In this section I try to find which of 15 crystals of three elements has a transverse speed of sound of 1.679 km/s to within 0.100 km/s, calculating the transverse speed of sound of one candidate after another with MACE-MPA-0 in MACE. The mean atomic mass of every candidate is already known and is listed in the table below.

```
candidate	structure	mean atomic mass (u)
MnCd4Te5	Imm2	114.26
CuAg2Sn	Pmn2_1	99.50
Nb2RuC	P6_3/mmc	74.72
NiPtGe	Pmmn	108.80
Hf4CrN5	I4/m	83.60
WSiGe	Cm	94.85
K5Sr2Sb3	I4/mmm	73.60
MnP2O6	P-31m	23.65
HfWO5	Pmn2_1	63.19
NbVMn	Imma	66.26
CoPtB	Ima2	88.27
TiTaW2	P4/mmm	149.12
PdPtTe4	Pca2_1	135.32
LaY2N3	P-3m1	59.79
Ti3CN2	P2_1/m	30.60
```

Previous results for crystals of three elements reveal a tendency for a higher mean atomic mass to accompany a lower transverse speed of sound, and the candidates were chosen with this in mind. The first candidate is NiPtGe, whose transverse speed of sound comes out as 1.982 km/s. Because the last result is too high, PdPtTe4 was taken next, as its mean atomic mass of 135.32 u is higher, and the calculation gives 1.648 km/s. This value is sufficiently close to the target, so this crystal is the one the search was aiming for.